Question: at which strain along [0001] under uniaxial stress does the volume per atom of GaBP2 (R3m) reach 16.204 Å³, within 0.010 Å³? We answer this with PBE calculations in CP2K. Runs can be done at -1, -0.5, 0, +0.5 and +1 % and nowhere else. Any answer has to come from one of these settings.

The first run, at -0.5 %, gives 16.040 Å³.

The last result is too low. The relevant physics is that stretching a crystal usually gives it more volume. +0.5 % lies on the side this suggests. Its result is 16.144 Å³.

From a linear estimate, the target lies at about +1.08 %. We pick +1 %, the nearest available setting, and get 16.198 Å³.

The result falls within the tolerance. The search is done, with three runs in total.

The runs above are summed up in the next table. Rows follow the order of the runs.

\begin{tabular}{lr}
\hline
strain (\%) & volume per atom (Å³) \\
\hline
-0.5 & 16.040 \\
0.5 & 16.144 \\
1 & 16.198 \\
\hline
\end{tabular}